The question addressed is at which biaxial strain in the (0001) plane the density of CoCuPt (P3m1) comes to 12.923 g/cm³, within 0.040 g/cm³. It is answered with PET-OMat-S calculations in UPET. Runs are restricted to 0, +1.5, +3 and +4.5 %.

At 0 %, a value of 13.406 g/cm³ is obtained in the first run.
Because stretching a crystal usually lowers its density, and the value so far is too high, the search was moved to +1.5 %. A value of 13.156 g/cm³ was found.
A straight-line estimate through the last two points gives about +2.9 %. The nearest available setting is +3 %, and it yields 12.919 g/cm³.
The target of 12.923 g/cm³ is thereby met within the tolerance. No further runs are needed.